The aim is to set the pressure so that RuO4 (C2/c) reaches a band gap of 2.444 eV, to within 0.010 eV. Calculations with r2SCAN+rVV10 in VASP 6.6.1 are used for this. Bear in mind that the runs are limited to 0, 2, 4 and 6 GPa.

The first run is at 0 GPa. It gives 2.571 eV. Starting at an extreme setting gave a value that was too high. Only one direction is now open. The next run uses 2 GPa and returns 2.446 eV. The result falls within the tolerance. No further runs are needed.